Which of 11 oxygen-doped crystals has a change in volume per atom of 1.2 %, within 0.2 %? We calculate the change in volume per atom for one candidate at a time with PBE in VASP. We already know the distances to the site's neighbours from earlier calculations. They are:

```
candidate  crystal structure                                                               defect  mean distance to neighbours (Å)
GaInP2                  R-3m                                            O-doped, cell of 28 atoms                             2.67
BaMgCl2F2                 Cm                                            O-doped, cell of 24 atoms                             2.03
ScAlInN3               P-3m1                                            O-doped, cell of 48 atoms                             2.34
Ge2SiN4                I-42d                                            O-doped, cell of 28 atoms                             1.96
TiMo3N4                P-6m2  O-doped, +1.5% biaxial strain in the (0001) plane, cell of 32 atoms                             2.27
GaP                 wurtzite                                            O-doped, cell of 36 atoms                             2.17
C                    diamond                                            O-doped, cell of 54 atoms                             1.73
Al5GaN6                   Cm                                            O-doped, cell of 36 atoms                             1.98
Ge3N4                   P31c                                            O-doped, cell of 28 atoms                             1.95
Hf6CN5                 P-3m1                                            O-doped, cell of 36 atoms                             2.37
Hf2S                P6_3/mmc                                            O-doped, cell of 24 atoms                             2.49
```

Earlier results for oxygen-doped crystals link the two properties: a larger distance to the site's neighbours usually means a smaller change in volume per atom. We use this to choose.

O-doped GaP is tried first. Its change in volume per atom is -2.0 %. The value is too low. Next comes O-doped C, whose distance to the site's neighbours is smaller, at 1.73 Å. It gives 1.3 %. So this crystal is the one. The search took two runs.